## Which pressure gives the wanted mean nearest-neighbour distance for AlGaIn2O6 (P-6m2)

Target: a mean nearest-neighbour distance of 1.962 Å for AlGaIn2O6 (P-6m2), within 0.002 Å. The setting to vary is the pressure. All runs use PBE in VASP. The search is limited to 0, 3, 6 and 9 GPa. Runs cannot be made at any other setting.

A first calculation at 0 GPa gives 1.985 Å. So far the result is too high. Since pressure usually brings the atoms closer together, the search moves to 6 GPa. That run gives 1.963 Å. This is within the tolerance. The search ends.